## Search for a mean nearest-neighbour distance target among crystals of the NiAs type

The task is to find, among 12 crystals of the NiAs type, one with a mean nearest-neighbour distance within 0.020 Å of 3.166 Å. Each candidate requires a separate PET-OMAD-S calculation in UPET 0.3.1.

The following table gives the known mean atomic mass of all candidates.

```
candidate  mean atomic mass (u)
SiPb                      117.6
PdSb                      114.1
BAs                        42.9
LiI                        66.9
MgS                        28.2
PdSi                       67.3
LiCl                       21.2
CoBi                      134.0
LiBr                       43.4
BeTe                       68.3
BiSb                      165.4
GeTe                      100.1
```

Rule from earlier results, limited to crystals of the NiAs type: a higher mean atomic mass mostly goes with a larger mean nearest-neighbour distance. This rule guides the choice.

The first candidate is MgS, with a mean nearest-neighbour distance of 2.597 Å. Since the value lies below the target, CoBi is chosen for its higher mean atomic mass of 134.0 u. It yields 2.638 Å. The value is below the target, which calls for a higher mean atomic mass. BiSb, at 165.4 u, gives 3.169 Å. With this result the crystal matches the target of 3.166 Å within the tolerance, and the search stops.